For Zn4TeSe2S (P3m1), we look for the biaxial strain in the (0001) plane at which the in-plane stress comes to 1.283 GPa, within 0.300 GPa. Each run is a calculation with r2SCAN in VASP. Calculations are available only at the following settings: -2, -1, +1 and +2 %.

At +2 %, the first calculation gives 2.420 GPa. The value so far is too high. Since more stretching needs more tensile stress, the next setting should lie on the side this indicates, so we try −1 %. It gives −1.297 GPa. A straight line through the last two runs reaches the target at about +1.1 %. The nearest available setting is +1 %, which gives 1.262 GPa. This is within the tolerance of the target, so the search ends here.